Which of the 15 crystals of space group Pm-3n has a transverse speed of sound of 2.86 km/s? A result within 0.05 km/s is accepted, and the transverse speed of sound is obtained for each candidate separately from PBEsol calculations in the unnamed code. The following values of the mean nearest-neighbour distance are available from earlier calculations.

```
candidate  mean nearest-neighbour distance (Å)
AlW3                                    2.5499
GaRe3                                   2.5081
Fe3Si                                   2.2863
RhMo3                                   2.5356
Fe3As                                   2.3342
Mn3Ge                                   2.2995
Ta3Ir                                   2.6325
Nb3Ir                                   2.6319
Ti3Cu                                   2.5361
Ta3Pd                                   2.6432
V3Ni                                    2.3726
Nb3Bi                                   2.7330
Zr3Al                                   2.8201
Nb3Sb                                   2.6956
V3Cu                                    2.3933
```

The selection is guided by earlier results for crystals of space group Pm-3n, in which a larger mean nearest-neighbour distance mostly accompanies a lower transverse speed of sound.

1. For Nb3Sb, taken first, the transverse speed of sound comes out as 3.10 km/s.
2. The value lies above the target. A candidate with a larger mean nearest-neighbour distance is therefore needed, and Zr3Al, with 2.8201 Å, is calculated, giving 2.86 km/s.

This meets the target: Zr3Al gives 2.86 km/s.